### Screening crystals that contain zirconium for a given effective electron mass

Sought: a crystal among 10 crystals that contain zirconium with an effective electron mass of 0.793 mₑ, to within 0.020 mₑ. Calculations use r2SCAN in VASP, one candidate after another. Geometries come from a prior relaxation with PBE+D3(BJ). From earlier calculations, the minimum direct gap of every candidate is already known.

```
candidate,structure,minimum direct gap (eV)
ZrTe2O8,P-3m1,3.197
Zr4Se3S5,P3m1,0.927
ZrTiN2Cl2,P2/m,1.892
ZrAsBr,P3m1,1.863
Zr2BrN2Cl,R3m,2.410
Zr2SeS3,P3m1,1.334
Zr2Hf2Se5S3,P3m1,1.227
Zr4HfSe5S5,P3m1,0.987
ZrPtS4,P2/m,1.038
ZrNCl,R-3m,2.460
```

Within crystals that contain zirconium, minimum direct gap and effective electron mass mostly rise together in earlier results, with a larger minimum direct gap giving a larger effective electron mass. This guides which candidate comes next. Zr2Hf2Se5S3 comes first. Its effective electron mass is 0.463 mₑ. The result is too low. Next is ZrNCl, whose minimum direct gap is larger at 2.460 eV, and it gives 0.806 mₑ. It is therefore the crystal that was sought, and no further candidates need checking.